Goal: an effective hole mass of 1.048 mₑ, within 0.040 mₑ, among 12 crystals that contain nitrogen. Method PBEsol, program GPAW 26.7.0, one crystal per run. Known values of minimum direct gap from previous calculations, per candidate:

```
candidate     structure  minimum direct gap (eV)
CuTeCN           P6_3mc                     1.38
Hf2SN2            P-3m1                     1.88
Zr5SiN8           F-43m                     0.86
Si2CN4           P2_1/m                     2.39
La8Se3S3N4           Pm                     1.47
ScAlN2            P-4m2                     2.84
TaAlN2O            C2/m                     1.42
ScAlIn2N4          P2/m                     1.50
YAl2N3           Cmc2_1                     2.39
YAlN2            P4/mmm                     0.52
Y3Sc2InN6            Cm                     0.94
Rb2Ti2Au2PN3       Fmm2                     0.87
```

Guide for the search: in earlier results for crystals that contain nitrogen, effective hole mass mostly rises with minimum direct gap, a larger minimum direct gap going with a larger effective hole mass.

1. Run 1, TaAlN2O: effective hole mass 0.780 mₑ.
2. To bring the result up, ScAlIn2N4 is calculated next, with a larger minimum direct gap of 1.50 eV. It gives 0.448 mₑ.
3. ScAlIn2N4 moved the result away from the target, against the rule of thumb. Minimum direct gap does not decide alone. Search continues. To bring the result up, Si2CN4 is calculated next, with a larger minimum direct gap of 2.39 eV. It gives 1.014 mₑ.

That meets the target of 1.048 mₑ, so this crystal is the one looked for. Stopped after three runs.